The aim is to find the pressure at which the band gap of Si2GeN4 (Pm) reaches 3.797 eV, within 0.010 eV. Calculations with PBE in GPAW are used to answer this. The crystal structures were relaxed beforehand with PBEsol. Because the runs were restricted to 0, 1.5, 3, 4.5 and 6 GPa, intermediate settings are not considered here.

Starting at 0 GPa, the calculation returns 3.758 eV.

Because the opening run at the extreme end of the range already produced a value below the target, the search could move in one direction only. At 3 GPa the result was 3.891 eV.

The last two runs, joined by a straight line, point to roughly 0.9 GPa. Since 1.5 GPa is the nearest setting available, it is calculated next and gives 3.826 eV.

The target 3.797 eV falls between the results for 0 GPa and 1.5 GPa, which are adjacent settings. Both miss the tolerance. Closest: 1.5 GPa, at 3.826 eV. A straight line between the two results crosses the target near 0.9 GPa.